Here the task is to pick, out of 13 crystals of three elements, one whose effective hole mass is 0.8 mₑ, within 0.1 mₑ. Each candidate is run separately with PBE in VASP.

For each candidate, the minimum direct gap is available from earlier calculations:

```
candidate  structure  minimum direct gap (eV)
TlPbI3          Cmcm                     2.16
Ga3In2P5        Imm2                     0.89
Sc4InN5         Immm                     0.81
SiSn3O8         Immm                     1.24
CsSnI3        P4/mbm                     0.62
AgSbO2        Pmc2_1                     1.08
Al5Sb4As         I-4                     1.28
Tl3SbS3          R3m                     1.61
Sr2Ta2O7       Fd-3m                     1.64
YNbO4           P2/c                     3.77
Hf3SnO8       P4/mmm                     1.74
Al2AsP            Pm                     1.41
CsKI2          P-3m1                     3.76
```

Going by earlier results for crystals of three elements, those with a larger minimum direct gap mostly have a larger effective hole mass. This guides which one to try.

1. A first run on YNbO4 yields 1.8 mₑ.
2. That is too high, so a crystal with a smaller minimum direct gap comes next: TlPbI3, whose minimum direct gap is 2.16 eV. It gives 0.8 mₑ.

Close enough: this is the crystal that was wanted.